### Searching among sheets that contain aluminium for a given ionisation energy

The question is which of 11 sheets that contain aluminium reaches an ionisation energy of 8.00 eV, within 0.04 eV. We answer it by calculating one candidate after the other with LDA in CP2K 2026.2.

For each candidate, the table lists the band gap from earlier calculations.

| candidate | band gap (eV) |
|---|---|
| AlBAs2 | 1.5 |
| AlBSb2 | 0.9 |
| Al3BN4 | 3.4 |
| AlBP2 | 1.6 |
| AlCl3 | 5.5 |
| AlGa2Se2S | 2.2 |
| AlS | 1.7 |
| AlTe | 1.5 |
| AlBN2 | 4.1 |
| AlN | 3.4 |
| Al3Se2S | 2.0 |

Among sheets that contain aluminium, a larger band gap has mostly gone together with a higher ionisation energy in earlier results, and this guides our choice. Our first candidate, Al3BN4, has an ionisation energy of 5.59 eV. This is too low, so we turn to a crystal with a larger band gap: AlCl3, whose band gap is 5.5 eV. It gives 7.98 eV. This value is within the tolerance, so this crystal is the one we wanted.